## Finding a suitable longitudinal speed of sound among crystals of the Cu3Au type

The question addressed here is which of 13 crystals of the Cu3Au type reaches a longitudinal speed of sound of 4.4 km/s, allowing a deviation of 0.1 km/s. Candidates were calculated singly with CHGNet 0.3.0 in the chgnet package.

The following table lists the mean nearest-neighbour distance of each candidate, taken from earlier calculations.

\begin{tabular}{lr}
\hline
candidate & mean nearest-neighbour distance (Å) \\
\hline
NbRu3 & 2.7687 \\
NbIr3 & 2.7822 \\
LaIn3 & 3.3899 \\
Cu3Pd & 2.6254 \\
Ag3Hg & 2.9990 \\
Au3Pt & 2.9108 \\
GaNi3 & 2.5271 \\
Ni3Sb & 2.6338 \\
FeNi3 & 2.4906 \\
Pt3Sn & 2.8724 \\
AlPt3 & 2.7753 \\
GdIn3 & 3.3051 \\
Ni3Ge & 2.5233 \\
\hline
\end{tabular}

Within crystals of the Cu3Au type, the mean nearest-neighbour distance and the longitudinal speed of sound have mostly moved in opposite directions in earlier results, those with a larger mean nearest-neighbour distance having a lower longitudinal speed of sound. The next candidate is chosen accordingly.

1. The value obtained for GdIn3, the starting candidate, is 2.9 km/s.
2. To raise the result, a candidate with a smaller mean nearest-neighbour distance is needed. Pt3Sn, at 2.8724 Å, gives 3.8 km/s.
3. Linear estimate from the last two results: a mean nearest-neighbour distance of about 2.5839 Å. The closest remaining candidate is Cu3Pd, at 2.6254 Å. It gives 4.3 km/s.

This crystal meets the target within the tolerance and is the one sought.